The task is to determine the strain along [001] under uniaxial stress that brings the minimum direct gap of AlGaB2N4 (Amm2) to 3.13 eV, allowing a deviation of 0.01 eV. Each run is a PBEsol calculation in VASP. Consider only -2, -1, 0, +1 and +2 %, since runs at any other setting are not possible here.

Start with 0 %. The result is 3.11 eV. The first value lies below the target. A second run at -1 % is needed to find the direction, and it yields 3.06 eV. We reverse direction and calculate at +1 %, obtaining 3.16 eV. Result. Between 0 % and +1 % there is no further setting, and the target 3.13 eV lies between their results. Neither is within the tolerance. The best available choice is 0 %, which gives 3.11 eV. Interpolating linearly, the target corresponds to about +0.4 %.